MoAs2 (C2/m): finding the thickness of a film with (010) faces that gives a chosen mean nearest-neighbour distance

The task is to find the thickness of a film with (010) faces that gives MoAs2 (C2/m) a mean nearest-neighbour distance of 2.541 Å, to within 0.001 Å. The mean nearest-neighbour distance is calculated with r2SCAN in the unnamed code. The settings open to calculation are 4.9, 6.6, 8.2 and 9.8 Å.

A first calculation at 6.6 Å gives 2.546 Å. The result lies above the target. A single run cannot reveal the trend, so the next run is at 4.9 Å. The value there is 2.555 Å.

The last step went the wrong way. The next run is on the other side, at 8.2 Å, and gives 2.544 Å. A further step in the same direction is needed. The run at 9.8 Å gives 2.541 Å. The result falls within the tolerance around the target. The search is complete after four runs.